**Adjusting biaxial strain in the (010) plane to reach a target in-plane stress in Sr2ScNbO6 (Amm2)**

For Sr2ScNbO6 (Amm2), the biaxial strain in the (010) plane is sought at which the in-plane stress equals 3.61 GPa to within 0.80 GPa. The calculations employ PBEsol and were run in VASP. It should be noted that results can be obtained only at -3, -1.5, +1.5 and +3 %.

The initial run was made at -3 % and produced -9.35 GPa. Because more stretching needs more tensile stress, a value that is too low indicates which side of the range to pursue. The run at +1.5 % was chosen on that basis and yields 3.84 GPa.

The search is therefore complete, having required two runs in total. If the runs are interpolated, 3.61 GPa exactly is expected at approximately +1.42 %.